This search concerns GaAlP2 (P-4m2). We want the thickness of a film with (100) faces at which its electron affinity is 4.759 eV, within 0.008 eV. All runs use LDA in CP2K 2026.2. You can run the calculation at 5.8, 9.6, 13.4 and 17.3 Å, but at no other setting.

The first run is at 5.8 Å. It gives 5.331 eV.

The first run used the setting at one end of the range, and its value is too high. Only settings on one side are left. The next run uses 13.4 Å. It gives 4.759 eV. The run at 13.4 Å gives 4.759 eV. This is within the tolerance, so the search ends after two runs.